**Which value of the pressure brings TaB2 (P6/mmm) to the wanted minimum optical phonon frequency**

My goal was a minimum optical phonon frequency of 428 cm⁻¹ for TaB2 (P6/mmm), within 1 cm⁻¹, by adjusting the pressure. I did the calculations in VASP 6.6.1 at the PBEsol level. The settings available to me are 0, 3, 6 and 9 GPa, and nothing in between.

The first calculation was at 0 GPa. It came out at 413 cm⁻¹. The value from my first run was too low, and that run had used the last setting available in that direction. That left one side only, so I tried 3 GPa and got 420 cm⁻¹. From a linear estimate based on the last two results, the target should lie near 6.4 GPa. I ran the closest available setting, 6 GPa, and got 428 cm⁻¹. Close enough to the target, so I stopped here.

The table below collects the runs described above, in the order in which I made them.

| pressure (GPa) | min. optical phonon at Γ (cm⁻¹) |
|---|---|
| 0 | 413 |
| 3 | 420 |
| 6 | 428 |